# Finding a crystal with a given mean nearest-neighbour distance among crystals of space group I4/mcm

Target mean nearest-neighbour distance 2.8823 Å, tolerance 0.0400 Å, among 14 crystals of space group I4/mcm. Calculations one candidate at a time, PET-MAD-S 1.6 in UPET 0.3.1.

Known in advance for all candidates: the mean atomic mass.

| candidate | mean atomic mass (u) |
|---|---|
| CsPbCl3 | 89.29 |
| La5Si3 | 97.35 |
| ZnIn2 | 98.34 |
| KSn2Br5 | 84.50 |
| NaInTe2 | 98.25 |
| PdPb2 | 173.61 |
| RuSn2 | 112.83 |
| GaInTe2 | 109.94 |
| GaHgTe2 | 131.38 |
| NaN3 | 16.25 |
| RuGe2 | 82.11 |
| ZnPbS2 | 84.17 |
| CaOsO3 | 55.66 |
| InS | 73.44 |

Among crystals of space group I4/mcm, those with a higher mean atomic mass have mostly had a larger mean nearest-neighbour distance in earlier results. The choice follows this trend. The first candidate, NaInTe2, gives 3.0046 Å. The result is too high. The next candidate is KSn2Br5, with a lower mean atomic mass of 84.50 u. It gives 2.8834 Å. The target was 2.8823 Å, and this crystal meets it. Search stopped after two runs.